**A target elastic constant C33 among crystals of space group P-6m2 that contain sulfur**

We have 13 crystals of space group P-6m2 that contain sulfur and want one whose elastic constant C33 is 55.85 GPa, plus or minus 0.70 GPa. One candidate at a time, we calculate it with rVV10 in the unnamed code. We can start from what earlier calculations tell us, namely the mean nearest-neighbour distance of each candidate:

| candidate | mean nearest-neighbour distance (Å) |
|---|---|
| NbWS4 | 2.47 |
| W3MoS8 | 2.44 |
| WMo3S8 | 2.44 |
| NbFeS4 | 2.41 |
| TaSbS4 | 2.60 |
| NbVS4 | 2.45 |
| HfMoS4 | 2.51 |
| NbRuS4 | 2.45 |
| GaTlSeS | 2.59 |
| VSbS4 | 2.55 |
| WMoSe2S2 | 2.50 |
| NbWMo2S8 | 2.45 |
| TaNbS4 | 2.50 |

Among crystals of space group P-6m2 that contain sulfur, a larger mean nearest-neighbour distance has mostly gone with a lower elastic constant C33 in earlier results, so we can use the mean nearest-neighbour distance as a guide.

We start with NbRuS4, and its elastic constant C33 comes out at 68.84 GPa.

Since that's too high, we look for a larger mean nearest-neighbour distance. For VSbS4 the mean nearest-neighbour distance is 2.55 Å, and the result is 41.63 GPa.

Too low. We go to a smaller mean nearest-neighbour distance and take WMoSe2S2, whose mean nearest-neighbour distance is 2.50 Å. That gives 56.33 GPa.

So the answer is WMoSe2S2, with 56.33 GPa. It took three runs to get there.